This search targets an ionisation energy of 6.161 eV (within 0.050 eV) among 11 films that contain tantalum. I calculate candidates one by one with PBE in CP2K 2026.2.

From earlier calculations, I have the following values of band gap for the candidates.

```
candidate,crystal structure,film,band gap (eV)
LaTaSi2O8(100),I-4m2,6.9 Å,3.0
LaTiTaO6(11-20),P312,10.5 Å,2.9
Ta3N5(001),Cmcm,10.3 Å,1.3
TaNbO5(100),Pmn2_1,7.7 Å,2.5
CaTa2O6(100),P4_2/mnm,9.8 Å,3.0
LuTaO4(010),Pc,15.3 Å,3.9
TaVO5(010),P2_1/m,5.6 Å,2.0
TaNO(001),C2/m,19.3 Å,1.7
LiTaO3(11-20),R3c,5.2 Å,3.9
LaTi2TaO8(100),I-4m2,10.6 Å,2.7
Na2TaNbO6(11-20),R-3,8.3 Å,2.5
```

Earlier results for films that contain tantalum show that those with a larger band gap mostly have a higher ionisation energy. I use this trend to guide the choice of the next candidate. The first candidate is LaTi2TaO8(100), for which I obtain 6.646 eV. Since the value is too high, the next candidate should have a smaller band gap. I take TaNbO5(100) (2.5 eV), which yields 6.513 eV. A straight line through the last two results puts the target at a band gap of about 2.0 eV. Of the remaining candidates, TaVO5(010) (2.0 eV) comes closest and gives 6.996 eV. Contrary to the rule of thumb, TaVO5(010) lies further from the target, which shows that the band gap alone does not decide the outcome. With the result above the target, I move to Ta3N5(001), whose band gap of 1.3 eV is smaller. The calculation gives 4.818 eV. From a linear estimate based on the last two results, I expect the target near a band gap of 1.7 eV. The nearest remaining candidate is TaNO(001), at 1.7 eV, which yields 6.159 eV. This crystal is the one sought, as its value is close enough to 6.161 eV to meet the tolerance.